## Crystals that contain strontium screened by minimum direct gap

Calculations with PBEsol in PySCF are used to find which of 10 crystals that contain strontium has a minimum direct gap of 3.0 eV. Candidates are taken one by one, and a deviation of up to 0.1 eV is accepted. For each candidate, the mean atomic mass is already available:

<table>
<tr><th>candidate</th><th>structure</th><th>mean atomic mass (u)</th></tr>
<tr><td>Ba2SrTeO6</td><td>R-3</td><td>59</td></tr>
<tr><td>BaSrTi2O6</td><td>Amm2</td><td>42</td></tr>
<tr><td>Sr2ZrTiO6</td><td>Fm-3m</td><td>41</td></tr>
<tr><td>Ba2SrWO6</td><td>R-3</td><td>64</td></tr>
<tr><td>SrHf2SnO6</td><td>P4/mmm</td><td>66</td></tr>
<tr><td>Sr2ZrTiO6</td><td>P4/mmm</td><td>41</td></tr>
<tr><td>Sr2ZrTiO6</td><td>P4mm</td><td>41</td></tr>
<tr><td>SrCaSn2O6</td><td>P4/mmm</td><td>46</td></tr>
<tr><td>Ba2SrSeO6</td><td>Fm-3m</td><td>54</td></tr>
<tr><td>SrO</td><td>rock salt</td><td>52</td></tr>
</table>

For crystals that contain strontium, earlier results show that the minimum direct gap is mostly larger where the mean atomic mass is higher. This helps in choosing which candidate to try.

Sr2ZrTiO6 (P4mm) is calculated first. The result is 2.3 eV. The result is below the target. A crystal with a higher mean atomic mass is next, Ba2SrSeO6 at 54 u, and it gives 2.5 eV. That is too low, so the next candidate has a higher mean atomic mass: Ba2SrWO6, with 64 u. It gives 3.1 eV. This crystal is the one that was looked for, and the search ends after three runs.